We're looking among 14 crystals that contain magnesium for one with a band gap of 4.031 eV, to within 0.100 eV. We work through them one by one, using SCAN in VASP. The atomic positions and cells were relaxed with PBEsol first.

Here's the mean atomic mass of each candidate, which we already know:

| candidate | structure | mean atomic mass (u) |
|---|---|---|
| Mg2Pt | P6_222 | 81.23 |
| MgAlInO4 | R3m | 32.87 |
| Mg4Zn3O7 | R-3m | 28.95 |
| Mg2BiSbN4 | I-4m2 | 54.42 |
| MgGeO3 | Cm | 28.99 |
| Mg3ZnO4 | Cmmm | 25.29 |
| Mg2CdWTe6 | Pmmn | 111.05 |
| MgCd4Te2Se3 | R3m | 96.61 |
| MgZn3O4 | P3m1 | 35.56 |
| CaMg2BiAs | P3m1 | 74.52 |
| MgZnCd2Se4 | P222_1 | 78.80 |
| Mg2CrSeO8 | Amm2 | 25.63 |
| Mg2VBiN4 | I-4m2 | 45.57 |
| Mg2CdWTe6 | Imm2 | 111.05 |

In crystals that contain magnesium, the trend from earlier results is that the band gap is mostly smaller where the mean atomic mass is higher. We'll let that guide the choice.

1. Starting with Mg4Zn3O7, the result is 3.450 eV.
2. Since the result is below the target, we pick Mg3ZnO4 with its lower mean atomic mass of 25.29 u. That gives 4.096 eV.

This crystal fits, and the search ends after two runs.